Which of the crystals of space group P2_1/m has the wanted static permittivity

Problem: which of the 9 crystals of space group P2_1/m has a static permittivity of 6.91, to within 0.90? The static permittivity is calculated with PBEsol in VASP, one candidate at a time. From earlier calculations, the band gaps of the candidates are as follows.

```
candidate  band gap (eV)
PbSO3              3.267
K2HBrO             3.591
KBrO3              4.233
Hf2GeN4            1.532
RbClO3             5.505
TiSnO3             1.977
GeSO3              3.137
KClO3              5.429
KIO3               2.998
```

For crystals of space group P2_1/m, earlier results show the static permittivity is mostly lower where the band gap is larger. That points the way. Starting with KClO3, the calculated static permittivity is 5.10. Too low. We therefore take KBrO3, whose band gap is smaller (4.233 eV), and obtain 5.76. A linear estimate from the last two results gives a band gap of roughly 2.149 eV. The closest remaining candidate is TiSnO3, at 1.977 eV, which gives 26.92. Since the value exceeds the target, we choose a larger band gap: K2HBrO (3.591 eV), which gives 6.43. This crystal therefore meets the requirement, which ends the search.